## Tuning the density of HfWO5 (I4mm) by varying the pressure

The task is to find the pressure that gives HfWO5 (I4mm) a density of 5.639 g/cm³ within 0.010 g/cm³. Each run is a PBE calculation in SIESTA. Runs are restricted to the following settings: 0, 1.5, 3, 4.5 and 6 GPa.

I started at 0 GPa, which gives 5.388 g/cm³. So far the value is too low. The next setting follows from the fact that pressure raises the density, which points to 1.5 GPa. Its result is 5.450 g/cm³. From the last two runs, a linear estimate lands at about 6.1 GPa. At 6 GPa, the closest setting available, the result is 5.641 g/cm³. That meets the target within the tolerance, and the search ends there.